We search 12 crystals that contain bismuth for a maximum zone-centre phonon frequency without LO shift of 123 cm⁻¹. The tolerance is 20 cm⁻¹. Candidates are calculated one after the other with PET-MAD-S 1.6 in UPET.

The mean nearest-neighbour distance of the candidates, from earlier calculations, is listed below.

```
candidate	mean nearest-neighbour distance (Å)
BaBi2 (P6/mmm)	3.39
AlGa2BiAs2 (I-4m2)	2.53
SnBiF (P-6m2)	2.86
Na2Bi2TeS3 (Cm)	2.86
Ti4AlBiC2 (P-6m2)	2.34
Cs2CuBiF6 (P4/mmm)	2.39
K2CuBiF6 (P4/mmm)	2.33
PbBi2Te4 (I-4m2)	3.13
SrBi2O6 (P-31m)	2.16
Ca4Bi2PN (Amm2)	2.73
Cd3BiAs2P (P-6m2)	2.62
SrZrPt2Bi2 (R3m)	2.80
```

Earlier results for crystals that contain bismuth show that a larger mean nearest-neighbour distance mostly goes with a lower maximum zone-centre phonon frequency without LO shift. This guides the choice. A first calculation, for Cs2CuBiF6, gives 378 cm⁻¹. Since the value is too high, we try SnBiF. Its mean nearest-neighbour distance of 2.86 Å is larger. The result is 116 cm⁻¹. This is the crystal sought. In total, two runs were made.